### A target density among crystals of space group Cmmm

One candidate at a time, the density of 9 crystals of space group Cmmm is calculated with PBE in the unnamed code until one comes to 1.25 g/cm³ within 0.20 g/cm³.

Listed below is the mean atomic mass of each candidate, known beforehand.

| candidate | mean atomic mass (u) |
|---|---|
| MgS | 28.18 |
| As3O2 | 51.35 |
| GeSn2N2 | 67.61 |
| NaWSe3 | 88.75 |
| Ca5SiN2 | 32.06 |
| LiH5 | 2.00 |
| Cl | 35.45 |
| Sc3H2 | 27.38 |
| Hg | 200.59 |

Earlier results suggest that, within crystals of space group Cmmm, the density is mostly higher where the mean atomic mass is higher. This informs the next choice. A first calculation, for Hg, gives 8.50 g/cm³. That is too high. The next candidate has a lower mean atomic mass: Cl (35.45 u), which gives 1.34 g/cm³. The search ends with this crystal, which meets the target after two runs.